### Selecting one of the crystals of space group P3m1 by its maximum zone-centre phonon frequency without LO shift

In this exercise, the maximum zone-centre phonon frequency without LO shift of 11 crystals of space group P3m1 is calculated candidate by candidate with r2SCAN in the unnamed plane-wave code, until one is found at 735.29 cm⁻¹ within 20.00 cm⁻¹.

Earlier work has established the volume per atom of all candidates. The values are as follows.

| candidate | volume per atom (Å³) |
|---|---|
| MgGeN2 | 11.93 |
| TaCr3CN3 | 8.87 |
| In6Sb2AsP3 | 29.25 |
| Zn2HgTe2Se | 28.80 |
| Cd4Se3S | 27.97 |
| ZnCdTe2 | 31.86 |
| AlGaIn2Sb4 | 32.16 |
| GaAuPdSb | 19.83 |
| Al3CuPt | 15.40 |
| MgZn2Te3 | 30.25 |
| SnPbC2 | 17.26 |

Earlier results for crystals of space group P3m1 show that those with a larger volume per atom mostly have a lower maximum zone-centre phonon frequency without LO shift. This guides the choice of the next candidate.

1. Starting with In6Sb2AsP3, we obtain 318.18 cm⁻¹.
2. Since the value is too low, the next candidate should have a smaller volume per atom. We choose Al3CuPt (15.40 Å³), which gives 376.84 cm⁻¹.
3. As the result is too low, we proceed to TaCr3CN3, whose volume per atom of 8.87 Å³ is smaller. The calculation gives 744.75 cm⁻¹.

The result matches the target of 735.29 cm⁻¹ within the tolerance, so this is the crystal we were looking for.